For Al3BN4 (P3m1), the pressure was varied to bring the volume per atom to 9.36 Å³, within 0.01 Å³. Each run was a PBE calculation in VASP 6.6.1. For this question, the available settings were 0, 2, 4 and 6 GPa, and each run used one of these values.

I started at 0 GPa, which gave 9.53 Å³. At this point the value was too high. From physics, pressure lowers the volume per atom. Following this, 2 GPa was run next and gave 9.45 Å³. A linear estimate from the last two runs put the target at about 4.2 GPa. The closest setting available was 4 GPa, and the run there gave 9.36 Å³. As this was close enough to 9.36 Å³, the search was finished.